## Finding a target effective hole mass among crystals of space group I4_1/a

Which of these 10 crystals of space group I4_1/a reaches an effective hole mass of 2.4 mₑ, to within 0.1 mₑ? Candidates were calculated one by one, PBEsol in VASP.

Earlier calculations give the following band gaps for the candidates:

```
candidate  band gap (eV)
NaReO4             3.499
Na2Si2O5           4.057
BaMoS4             0.964
Li4HN              1.920
ZrTiO4             3.140
WPbO4              3.066
LaNbS4             1.211
SrMoO4             3.694
BiAsO4             2.786
TlTcO4             2.204
```

The choice is guided by earlier results for crystals of space group I4_1/a, where a larger band gap mostly came with a larger effective hole mass.

I started with ZrTiO4. Result: 1.7 mₑ.

Too low. Moving to a larger band gap, I ran SrMoO4 (band gap 3.694 eV) and got 2.4 mₑ.

That is close enough to 2.4 mₑ to be within the tolerance, so this crystal is the one sought.